For ScAlN2 (Cm), the strain along [001] under uniaxial stress is sought that gives a transverse strain of 0.52 % to within 0.09 %. Each setting is evaluated with r2SCAN in VASP. Because the runs were restricted to -3, -1.5, +1.5 and +3 %, intermediate settings are not considered here.

At −3 %, the initial calculation yields 0.95 %.
As the result is too high and a crystal that is stretched in one direction usually shrinks across it, the search moves to +1.5 %. That run gives −0.46 %.
Drawing a straight line through the two most recent results puts the target near −1.6 %. The closest setting that can be used, −1.5 %, yields 0.47 %.
Since the target of 0.52 % is met within the tolerance, the search stops here.